## Pressure needed for a chosen density in FeB4 (Pnnm)

Question: at which pressure does the density of FeB4 (Pnnm) reach 4.669 g/cm³, within 0.008 g/cm³? We answer this with PBE calculations in SIESTA. The list of possible settings is fixed: 0, 2.5, 5, 7.5 and 10 GPa. Runs at other settings are not possible.

The search begins at 2.5 GPa, with a result of 4.580 g/cm³.

The search stands at a value that is too low. It is known that pressure raises the density. Following that, the next setting is 7.5 GPa. It gives 4.668 g/cm³.

The result falls within the tolerance. The search is done, with two runs in total.